The aim was to find, among 12 crystals of four elements, one whose band gap is 3.5 eV to within 0.1 eV, calculating candidates one after another with LDA in GPAW. All structures were relaxed with r2SCAN before these calculations. For each candidate the mean atomic mass was known beforehand, as the table shows.

```
candidate,structure,mean atomic mass (u)
InP2BrO4,P4/mmm,40
LuAlGa2Se6,R3,82
NaLiY2S4,P-1,42
In2AuSn2Sb,R3m,131
Sr3ZrHf2O9,P4/mmm,57
V4Fe4Bi3Sb,P-43m,98
CsHgAs3O6,R3,59
Al4CoNiPt2,Pm,77
TiFeCu2Se4,I-42m,68
CsRbPtI6,F-43m,131
Mg2SiGeO6,Cm,25
Ba2SrCaO8,Immm,44
```

Since crystals of four elements with a higher mean atomic mass have mostly shown a smaller band gap in earlier results, the candidates are chosen with this in mind.

Starting with V4Fe4Bi3Sb, we obtain 0.2 eV. The value is below the target, and the next candidate therefore has a lower mean atomic mass. For Mg2SiGeO6, with 25 u, the result is 3.5 eV. This is within the tolerance, so the crystal sought has been found after two runs.